Steering TiH2 (fluorite) towards a target volume per atom through the pressure

The aim here is to find the pressure at which TiH2 (fluorite) has a volume per atom of 6.81 Å³, give or take 0.02 Å³, using calculations with PBE in VASP. Only certain settings are open to the calculations here, namely 0, 3, 6 and 9 GPa.

Starting at 0 GPa, we obtain 7.21 Å³.

At this point the value is too high. It is well established that pressure lowers the volume per atom, so 6 GPa is the sensible next step. It gives 6.93 Å³.

If the last two results are joined by a straight line, the target lies at about 8.6 GPa. The nearest setting available, 9 GPa, gives 6.81 Å³.

The result is within the tolerance, so the search finishes after three runs.